## Screening of crystals that contain oxygen for a target minimum direct gap

Calculations with HSE06@PBE in GPAW are made, candidate by candidate, to find which of 11 crystals that contain oxygen reaches a minimum direct gap of 2.0 eV within 0.1 eV. The crystal structures had been relaxed beforehand with r2SCAN. Known values of mean atomic mass for all candidates are given in the following table.

```
candidate,structure,mean atomic mass (u)
Ba3HfSn2O9,P4/mmm,65
Zr2Si3O10,Imm2,28
NbAlPb2O6,Amm2,63
SnSO3,P2_1/m,40
MgCdWGeO6,R3,49
Al4GeO8,C2/m,24
Sr4As2O,I4/mmm,74
ZrHf3O8,Amm2,63
ZrHfO4,P4/nbm,56
BaZnSO,Cmcm,63
TaInO4,P2/c,60
```

The choice is guided by earlier results for crystals that contain oxygen, in which a higher mean atomic mass mostly came with a smaller minimum direct gap.

The first candidate is NbAlPb2O6, with a calculated minimum direct gap of 3.0 eV. With the result too high, Sr4As2O is calculated next, as its mean atomic mass of 74 u is higher. The value obtained is 2.0 eV. This result is close enough to 2.0 eV, and the crystal is taken as the one sought. In total, two runs were made.